### Which of the crystals that contain yttrium has the wanted formation energy

This search looks among 12 crystals that contain yttrium for one with a formation energy of -1.413 eV/atom, within 0.090 eV/atom. Candidates are calculated one by one with PBEsol in GPAW 26.7.0.

The following table lists the candidates with their mean atomic mass, known beforehand.

| candidate | structure | mean atomic mass (u) |
|---|---|---|
| RbYCdN2 | P-4m2 | 63 |
| Y4P2Se3 | P-6m2 | 73 |
| YAlN2 | P3m1 | 36 |
| YTaMo4 | F-43m | 109 |
| YSc3In2P6 | C2/m | 53 |
| YScAl2N4 | C2 | 30 |
| Y2PdO4 | I4/mmm | 50 |
| SrYIr4C4 | F222 | 99 |
| YCoNi3B | C222 | 56 |
| Na2YTe2F | Cmmm | 68 |
| KYSn2O6 | P4/mmm | 46 |
| YInN2 | P3m1 | 58 |

Among crystals that contain yttrium, a higher mean atomic mass mostly goes with a higher formation energy. This follows from earlier results and guides the search.

1. SrYIr4C4 is the first candidate. It gives 0.116 eV/atom.
2. The result is above the target. The next choice is YCoNi3B, with a lower mean atomic mass of 56 u. It gives -0.465 eV/atom.
3. Since the value is too high, we move to a lower mean atomic mass. The candidate is YScAl2N4 (30 u), which gives -1.458 eV/atom.

This crystal meets the target. The search took three runs.